The goal is the biaxial strain in the (001) plane that brings the in-plane stress of Co2NiSi6 (I4/mmm) to -4.4 GPa, with a tolerance of 0.5 GPa. The runs use PBEsol in VASP 6.6.1. We can run calculations only at -2, -1, +1 and +2 %.

Starting at +1 %, the calculation gives 2.3 GPa. Because more stretching needs more tensile stress, a result that is too high points to -2 % as the next setting. That run gives -4.6 GPa. With the result inside the tolerance around the target of -4.4 GPa, the search finishes after two runs.